# Biaxial strain in the (100) plane needed for the target strain normal to the plane of TaNbRu6 (P4/mmm)

Goal: the biaxial strain in the (100) plane at which the strain normal to the plane of TaNbRu6 (P4/mmm) reaches 1.7 %, within 0.2 %. Calculations with PET-OMat-S in UPET answer this. Runs are possible only at -1.5, -0.75, +0.75 and +1.5 %.

Run 1 at +0.75 % gives −0.9 %.

The value so far is too low. Since a crystal that is stretched in a plane usually gets thinner across it, the next run used −1.5 %, which gave 1.8 %.

The target, 1.7 %, is met within tolerance. Search complete.